**Selecting one of the crystals of three elements by its band gap**

This section describes how I searched 13 crystals of three elements for a band gap of 2.113 eV (within 0.200 eV), computing the band gap for each candidate in turn with HSE06@PBE in GPAW. Prior to these calculations, the crystal structures were relaxed with PBEsol.

For all candidates, the mean atomic mass is known beforehand. The values are listed below.

<table>
<tr><th>candidate</th><th>mean atomic mass (u)</th></tr>
<tr><td>LaH3O3 (P6_3/m)</td><td>27.13</td></tr>
<tr><td>Zr3Hf3N8 (R-3m)</td><td>65.80</td></tr>
<tr><td>GaB2Sb3 (Cc)</td><td>76.10</td></tr>
<tr><td>K3Au3Sb2 (R-3m)</td><td>118.97</td></tr>
<tr><td>Ba2SeS3 (P1)</td><td>74.97</td></tr>
<tr><td>Ga4N3F3 (C2)</td><td>37.79</td></tr>
<tr><td>CdZnS2 (Cm)</td><td>60.48</td></tr>
<tr><td>MgCdS2 (R-3m)</td><td>50.21</td></tr>
<tr><td>MoTe2O9 (P-3m1)</td><td>41.26</td></tr>
<tr><td>Ca2AsCl (P3m1)</td><td>47.63</td></tr>
<tr><td>K4SnTe4 (P-43m)</td><td>87.28</td></tr>
<tr><td>LiAlC (half-Heusler)</td><td>15.31</td></tr>
<tr><td>Rb4ClF3 (Pm-3m)</td><td>54.29</td></tr>
</table>

I picked the next candidate using a trend seen in earlier results for crystals of three elements, where those with a higher mean atomic mass mostly have a smaller band gap.

For the first candidate, K3Au3Sb2, the calculation gives 1.349 eV. The value is below the target. Moving to a lower mean atomic mass, I calculated K4SnTe4, whose mean atomic mass is 87.28 u, and found 1.522 eV. Because this is too low, I picked GaB2Sb3 next, with a lower mean atomic mass (76.10 u). The calculation yields 0.870 eV. Contrary to expectation, GaB2Sb3 ends up further from the target, a reminder that the mean atomic mass is not all that counts. I continued from this point. To raise the result, I turned to Rb4ClF3, which has a lower mean atomic mass of 54.29 u. Its result is 6.767 eV. The last two results, joined by a straight line, point to a mean atomic mass of about 71.50 u. Among those left, Ba2SeS3 is closest, at 74.97 u. It yields 1.959 eV. That is within the tolerance of the target, and I stopped the search at this crystal.